# Crystals of four elements: selection by maximum zone-centre phonon frequency without LO shift

Among 11 crystals of four elements, a crystal with a maximum zone-centre phonon frequency without LO shift of 162 cm⁻¹, to within 10 cm⁻¹, was sought. Candidates were calculated one after another with optB88-vdW, using CP2K. Previously calculated values of the volume per atom for the candidates were as follows.

```
candidate           volume per atom (Å³)
Pt2TeSe2S (P3m1)                    22.4
CdHgAsCl (P3m1)                     31.5
Hf2TeSe2S (P3m1)                    25.9
GeSnTeSe (R3m)                      29.7
ZrWTe2S2 (P-6m2)                    23.5
YScAlN3 (P3m1)                      11.5
ReWSe2S2 (P-6m2)                    19.5
WMoTe2Se2 (P-6m2)                   24.0
Cs2InAgBr6 (Fm-3m)                  34.5
NbWSe2S2 (P3m1)                     20.5
NbWSeS3 (P3m1)                      19.7
```

Among crystals of four elements, a larger volume per atom had been found mostly to go with a lower maximum zone-centre phonon frequency without LO shift in earlier results. The search made use of this trend.

For ReWSe2S2, the first candidate, the calculated maximum zone-centre phonon frequency without LO shift was 412 cm⁻¹. As the value exceeded the target, the next candidate was CdHgAsCl, whose volume per atom was larger at 31.5 Å³. The result was 188 cm⁻¹. A linear estimate based on the last two results gave a volume per atom of about 32.9 Å³. The candidate Cs2InAgBr6, with 34.5 Å³, was closest and resulted in 166 cm⁻¹. This crystal matched the target of 162 cm⁻¹, and the search ended after three runs.